# Searching crystals that contain iron for a target maximum atomic spin moment

We search 9 crystals that contain iron for one with a maximum atomic spin moment of 0.838 μB to within 0.100 μB, running PBE calculations in GPAW 26.7.0 one candidate at a time. Before these calculations, all structures had been relaxed with rev-vdW-DF2.

Here is the density of states near the Fermi level of each candidate, as found in earlier calculations.

```
candidate   structure  DOS within 0.2 eV of the Fermi level (states/eV per atom)
FeCuSO         P4/nmm                                                       1.02
FeSbSe4         P-6m2                                                       0.57
FeNiSe2         P-4m2                                                       0.82
NbFeSe2S2        P2/m                                                       0.46
FeCl2       CdI2 type                                                       0.85
FeCl2            R-3m                                                       0.75
NbFeTe2Se2       P2/m                                                       0.67
TaFeTe4          P2/m                                                       0.51
FeCl2           P-3m1                                                       0.86
```

Among crystals that contain iron, a higher density of states near the Fermi level has mostly gone with a larger maximum atomic spin moment in earlier results, which helps us decide what to try.

Our first calculation is for FeCl2 (CdI2 type), and it gives a maximum atomic spin moment of 3.409 μB. We need to come down, so we try a lower density of states near the Fermi level: TaFeTe4 at 0.51 states/eV per atom, which gives 0.870 μB. That lies close enough to 0.838 μB, so this is the crystal the search was meant to find.